Candidates: 8 niobium-doped crystals. Target maximum gap near the Fermi level 3.25 eV ± 0.08 eV. One calculation per candidate, PBE, GPAW. Known values of distance to the site's neighbours from previous calculations, per candidate:

```
candidate  crystal structure                                                              defect  mean distance to neighbours (Å)
Si4SnC5                 P3m1                                          Nb-doped, cell of 40 atoms                            2.053
Sr2TiSnO6               I4/m                                          Nb-doped, cell of 40 atoms                            1.994
WSBr                   F-43m                                          Nb-doped, cell of 24 atoms                            2.403
Zr3HfO8                 Amm2                                          Nb-doped, cell of 24 atoms                            2.004
Ta2O5                   Cmmm                                          Nb-doped, cell of 28 atoms                            2.010
ZrTiO4                Pmn2_1                                          Nb-doped, cell of 24 atoms                            1.950
HfTi3O8                 Cmmm                                          Nb-doped, cell of 24 atoms                            2.000
WTeO6                    R-3  Nb-doped, +1% biaxial strain in the (0001) plane, cell of 32 atoms                            1.959
```

Earlier results for niobium-doped crystals show that a larger distance to the site's neighbours mostly goes with a smaller maximum gap near the Fermi level. This guides the choice of candidates here.

Start with Nb-doped Sr2TiSnO6: 2.82 eV.

This is too low, so the next candidate has a smaller distance to the site's neighbours: Nb-doped ZrTiO4, with 1.950 Å. It gives 3.29 eV.

That meets the target of 3.25 eV, so this crystal is the one looked for. Stopped after two runs.